# The volume per atom of CuAg (P4/mmm) as a function of the strain along [001] under uniaxial stress

For CuAg (P4/mmm), the volume per atom depends on the strain along [001] under uniaxial stress. The aim is a volume per atom of 14.475 Å³, within 0.005 Å³. We calculate it with r2SCAN in GPAW. Only the settings -3, -1.5, 0, +1.5 and +3 % can be computed. Values between them are not available.

A first calculation at 0 % yields 14.511 Å³. The current value is too high. We recall that stretching a crystal usually gives it more volume. This points to -1.5 % as the next setting, and the calculation gives 14.477 Å³. The result is close enough to 14.475 Å³. The search is complete after two runs.